Which biaxial strain in the (001) plane puts the volume per atom of LaAlRu (Imma) at 20.633 Å³, within 0.030 Å³? Calculations with PET-MAD-S 1.6 in UPET 0.3.1 settle it. Runs are only available at 0, +0.75, +1.5 and +2.25 %.

I started at 0 % and got 20.236 Å³.

Stretching a crystal usually gives it more volume. With the current value too low, that points to +1.5 %, and the run there gives 20.640 Å³. That is close enough, so the search stops after two runs.